Calculations with rev-vdW-DF2 in Quantum ESPRESSO 7.5 were used to determine at which pressure the change in volume per atom of O (C2/m) came to -16.41 %, within 0.50 %. Runs could be performed only at 1.5, 3, 4.5 and 6 GPa.

A first run was made at 3 GPa and gave -12.99 %. The value lay above the target, but one run did not indicate the direction of change. A second run at 6 GPa gave -18.94 %. A straight line through the last two runs reached the target at about 4.7 GPa. The nearest available setting was 4.5 GPa, which gave -16.32 %. The result lay within the tolerance of the target, so the search for -16.41 % was complete after three runs.